I now ask what strain along [11-20] under uniaxial stress brings the volume per atom of Zr10AlSnPb6 (P-31m) to 22.85 Å³, allowing a tolerance of 0.01 Å³. To find out, I carried out a series of r2SCAN calculations in VASP. The available data are limited to the settings 0, +0.75, +1.5 and +2.25 %.

A first calculation at 0 % yields 22.67 Å³. The value so far is too low. Since stretching a crystal usually gives it more volume, I move to +0.75 %, which gives 22.76 Å³. The straight line through the previous two results meets the target near +1.50 %. I chose +1.5 % as the closest setting and obtained 22.85 Å³. This lies within the tolerance of the target, so I end the search here, after three runs.